## A worked example: the maximum atomic spin moment of CrAgTe2 (R3m) as a function of the biaxial strain in the (0001) plane

Suppose we need the maximum atomic spin moment of CrAgTe2 (R3m) to be 3.20 μB, to within 0.01 μB. At which biaxial strain in the (0001) plane does that happen? Calculations with r2SCAN+rVV10 in the unnamed plane-wave code can tell us. You cannot pick any value you like here. Runs are possible at 0, +1, +2 and +3 %, and at no other settings.

Our first try is at 0 %, and it gives 3.18 μB. The first run already used a setting at the end of the range, and its value came out too low. That leaves only the settings on one side of it, so the next run uses +2 %. It gives 3.23 μB. Next, we draw a straight line through the last two points. It meets the target near +0.8 %, so we run at +1 %, the closest setting, and get 3.20 μB. Since this lies within the tolerance, no further runs are needed.